### Setting the density of AlInAg2Te4 (I-4) by biaxial strain in the (001) plane

Which biaxial strain in the (001) plane gives AlInAg2Te4 (I-4) a density of 5.52 g/cm³? A deviation of up to 0.01 g/cm³ is accepted. The density is calculated with r2SCAN in VASP 6.6.1. The available settings are -1.6, -0.8, 0, +0.8 and +1.6 %. No others can be computed.

A first calculation at 0 % gives 5.57 g/cm³.

The value so far is too high. Since stretching a crystal usually lowers its density, the next setting is +1.6 %. It gives 5.52 g/cm³. Close enough to the target of 5.52 g/cm³. The search ends after two runs.